Runs with LDA in the unnamed plane-wave code are used to find the strain along [001] under uniaxial stress at which Sc3AlN4 (Cmmm) reaches a maximum zone-centre phonon frequency without LO shift of 700.8 cm⁻¹. A deviation of up to 0.7 cm⁻¹ is accepted. We can run at -1, 0, +1 and +2 %. No other settings are possible.

A run at -1 % comes first. It gives 714.1 cm⁻¹.

The first run at an extreme setting gave a value that was too high. This leaves settings on one side only. We therefore try 0 %. The result is 708.9 cm⁻¹.

A straight line through the two latest points suggests +1.6 %. Running at +2 %, as close as the settings allow, gives 701.1 cm⁻¹.

This result meets the target. The search stops after three runs.